At what share of Al replaced by Zn does YAlIr (Imma) arrive at a lattice parameter a of 5.355 Å, give or take 0.001 Å? The search below answers this with SevenNet-l3i5 calculations in SevenNet 0.13.0. Because runs can only be performed at 0, 8.33, 12.5 and 25 %, the question comes down to choosing among these settings.

Starting at 12.5 %, the calculation returns 5.346 Å. Too low, then. With just one result there is no telling which way to turn, so the search tries 8.33 % next and obtains 5.350 Å.

A linear estimate from the last two runs points to roughly 3.1 %, so the next run uses the nearest available setting, 0 %, and yields 5.355 Å. With that, the target of 5.355 Å is met within the tolerance, and three runs turned out to be enough.